The question here is which of 12 crystals of space group Pm has a minimum direct gap of 3.07 eV, within 0.10 eV. The minimum direct gap is calculated one candidate at a time with LDA in VASP 6.6.1. The following table shows the volume per atom of the candidates, which is known from earlier calculations.

| candidate | volume per atom (Å³) |
|---|---|
| GaIn7As2P6 | 24.758 |
| Ta2VSbO10 | 11.490 |
| CaCdSn2O4 | 17.380 |
| Hf2SiN4 | 13.902 |
| Mg3Cd4HgS8 | 23.330 |
| BaCaZr2O6 | 14.113 |
| Na2H2SeO | 14.481 |
| BaCaHf2O6 | 13.706 |
| BaCaTi2O6 | 11.805 |
| Mg3Cd4HgSe8 | 26.707 |
| Mg3Zn5S8 | 19.841 |
| YAlGa2N4 | 12.307 |

Among crystals of space group Pm, the minimum direct gap has mostly been found to decrease as the volume per atom becomes larger in earlier results, so this helped decide which candidate to try next. The search starts with Mg3Cd4HgSe8, which gives 0.72 eV. The result lies below the target, so BaCaZr2O6 is tried next, as its volume per atom is smaller (14.113 Å³). It gives 3.35 eV. A straight line through the two latest results points to a volume per atom near 15.454 Å³. The remaining candidate closest to this is Na2H2SeO (14.481 Å³). The calculation yields 2.50 eV. At this point the search has to end. The results so far, read together with the rule we followed, point to a volume per atom somewhere between 14.113 Å³ and 14.481 Å³, but there is no candidate left to try in that interval. Of the three runs, the one for BaCaZr2O6 came nearest, giving 3.35 eV.